### Finding the pressure that gives HfSnPb2O6 (P4/mmm) the wanted lattice parameter c

So here's the problem: for HfSnPb2O6 (P4/mmm), what pressure gives a lattice parameter c of 8.19 Å, to within 0.01 Å? We'll work it out with PBE calculations in VASP. Runs exist for 0, 2.5, 5 and 10 GPa. Those are the only settings we can pick from.

At 0 GPa, the first calculation comes out at 8.23 Å.

The value so far is too high. We know that pressure usually shortens the lattice parameters, so the next setting should lie on the side that corrects this. That points to 2.5 GPa, which gives 8.19 Å. This is close enough to the target of 8.19 Å, and we can stop.